## Searching among crystals that contain boron for a particular maximum zone-centre phonon frequency without LO shift

Among 12 crystals that contain boron, I looked for a maximum zone-centre phonon frequency without LO shift of 658 cm⁻¹ to within 10 cm⁻¹, calculating one candidate at a time with PW91 in SIESTA.

I started from earlier calculations, which provide the mean nearest-neighbour distance of every candidate, as listed below.

| candidate | mean nearest-neighbour distance (Å) |
|---|---|
| B2PN (P-4m2) | 1.7468 |
| HfB2 (P6/mmm) | 2.0539 |
| B2SbAs (P3m1) | 2.1587 |
| InBP2 (P-4m2) | 2.2053 |
| GaBP2 (R3m) | 2.1169 |
| InBSbAs (P3m1) | 2.3224 |
| ZrB2 (P6/mmm) | 2.0733 |
| B2AsN (P-4m2) | 1.7932 |
| Ni3B (R-3c) | 1.9306 |
| BN (wurtzite) | 1.5707 |
| TiB (rock salt) | 2.2657 |
| TaB2 (P6/mmm) | 2.0113 |

Among crystals that contain boron, earlier results suggest that a larger mean nearest-neighbour distance mostly goes with a lower maximum zone-centre phonon frequency without LO shift. That gave me a way to choose.

First up is B2PN, with a maximum zone-centre phonon frequency without LO shift of 911 cm⁻¹. The value is too high, so the next candidate has a larger mean nearest-neighbour distance: ZrB2, at 2.0733 Å, giving 780 cm⁻¹. That is too high, so next comes a crystal with a larger mean nearest-neighbour distance: TiB, with 2.2657 Å. It gives 512 cm⁻¹. Fitting a straight line to the last two results suggests a mean nearest-neighbour distance of about 2.1609 Å. The nearest remaining candidate, B2SbAs with 2.1587 Å, gives 649 cm⁻¹. That value is what I was looking for, so the search ends with this crystal.